## Which of the crystals that contain bismuth has the wanted band gap

The task is to find, among 14 crystals that contain bismuth, one whose band gap is 1.1 eV, within 0.1 eV. I calculate candidates one by one with HSEsol in VASP. I relaxed the crystal structures beforehand with r2SCAN, a different method from the one behind these values. Here is the known mean atomic mass of every candidate.

```
candidate	structure	mean atomic mass (u)
CuBiSe2	R-3m	107.62
Pb3BiN	Pm-3m	168.92
Ba2ScBiO6	P4/mmm	62.46
TiFePbBiO6	Imm2	61.59
NaTi2BiO6	R3	42.37
BiSb7	R3m	132.66
RuBiO3	R3c	71.61
TaNb3Bi2As2	Pmm2	128.43
BiBrO	Pnma	101.63
Ba2ScBiO6	Fm-3m	62.46
BaNaHfBiO6	F-43m	64.38
CaZnBiF	P4/nmm	83.36
TiCoBi	half-Heusler	105.26
AlGaInBiSb4	Aem2	113.44
```

The choice follows a trend from earlier results for crystals that contain bismuth: a higher mean atomic mass mostly comes with a smaller band gap.

The first candidate is NaTi2BiO6, with a band gap of 3.9 eV.

Since the result lies above the target, I pick CuBiSe2, whose mean atomic mass is higher at 107.62 u. It gives 0.5 eV.

The linear estimate from the last two results points to a mean atomic mass of about 96.11 u. BiBrO is nearest among those left, with 101.63 u, and comes out at 3.6 eV.

The value is too high. Next is TiCoBi, with a higher mean atomic mass of 105.26 u, and it gives 1.2 eV.

It falls within the tolerance, so this crystal is the one, found after four runs.